**YScSi2O7 (C2): biaxial strain in the (001) plane needed for a given mean nearest-neighbour distance**

YScSi2O7 (C2), mean nearest-neighbour distance. Want 1.7430 Å, within 0.0005 Å. Will scan biaxial strain in the (001) plane. PET-OMat-S calculations in UPET. Settings are limited to -1.5, -0.75, 0, +0.75 and +1.5 %. Other values cannot be run.

First run at +1.5 %: 1.7456 Å. Value too high at this point. Stretching a crystal usually moves its atoms apart, so we try +0.75 % next. The run gives 1.7431 Å. Close enough to 1.7430 Å. Search done after two runs.